## A band gap to order: picking from crystals of four elements

The search covers 10 crystals of four elements, looking for one with a band gap of 5.63 eV, within 0.10 eV. Each candidate is calculated separately with HSE06 in VASP. The atomic positions and cell shapes were taken from PBEsol relaxations done beforehand. We already have the mean atomic mass of each crystal, as listed here.

| candidate | structure | mean atomic mass (u) |
|---|---|---|
| BaCaMg4As4 | P2/m | 57.43 |
| RbAu3PI | P3m1 | 139.04 |
| Na2La2Ti3O10 | I4/mmm | 36.91 |
| YScAlN3 | C2/m | 33.81 |
| TiPbSO2 | P4mm | 63.83 |
| ZnBe2CdTe4 | Cm | 88.28 |
| Al2GaBi2P | Imm2 | 95.44 |
| HfTi2GeO8 | C222 | 39.57 |
| Al2GaInSe6 | Pm | 71.23 |
| YScAl2O6 | Imm2 | 28.38 |

The search is guided by earlier results for crystals of four elements, in which a higher mean atomic mass usually came with a smaller band gap. We begin with HfTi2GeO8. Its band gap comes out as 4.04 eV. That is too low, so the next candidate should have a lower mean atomic mass: YScAlN3, at 33.81 u. It gives 1.37 eV. With YScAlN3, the result drifts away from the target instead of toward it, so factors besides mean atomic mass play a part. The search moves on. Since the result is too low, the search turns to YScAl2O6, whose mean atomic mass is lower at 28.38 u. Its result is 5.65 eV. The value lies within the tolerance, which makes this crystal the answer to the search.